**Search among crystals of three elements for a target maximum zone-centre phonon frequency without LO shift**

Using PET-MAD-S 1.6+D3(BJ) in UPET, calculate the maximum zone-centre phonon frequency without LO shift of 13 crystals of three elements one by one until one comes to 543.6 cm⁻¹ within 20.0 cm⁻¹. From previous calculations, the mean nearest-neighbour distance of each candidate is as follows.

| candidate | mean nearest-neighbour distance (Å) |
|---|---|
| AlB5Sb6 (Amm2) | 2.175 |
| K3PS4 (I-42m) | 2.443 |
| PtSnS4 (C2/m) | 2.425 |
| Al2InP3 (I-4m2) | 2.396 |
| As4P3Br3 (Cm) | 2.486 |
| ZnHgS2 (P-4m2) | 2.390 |
| CuC2N3 (Cmcm) | 1.289 |
| Sn2AsP (R3m) | 2.575 |
| Cs2SnF6 (Fm-3m) | 2.254 |
| Al4GaAs5 (Imm2) | 2.445 |
| LuTlO2 (R-3m) | 2.401 |
| GaAlN2 (R-3m) | 2.040 |
| RbLuO2 (R-3m) | 2.410 |

For crystals of three elements, a larger mean nearest-neighbour distance has mostly gone with a lower maximum zone-centre phonon frequency without LO shift in earlier results. This guides the choice here. For GaAlN2, taken first, the calculated maximum zone-centre phonon frequency without LO shift is 720.2 cm⁻¹. Going to a larger mean nearest-neighbour distance because the value is too high: AlB5Sb6, mean nearest-neighbour distance 2.175 Å, result 802.2 cm⁻¹. AlB5Sb6 breaks the rule of thumb, moving away from the target. So the mean nearest-neighbour distance does not settle the matter by itself. Carrying on. Since the last result is too high, tried ZnHgS2 (a larger mean nearest-neighbour distance, 2.390 Å) and got 305.9 cm⁻¹. Linear estimate from the last two results: target near a mean nearest-neighbour distance of 2.287 Å. Closest remaining candidate is Cs2SnF6 (2.254 Å). Result: 552.0 cm⁻¹. This is the crystal sought (target 543.6 cm⁻¹). Search stopped after four runs.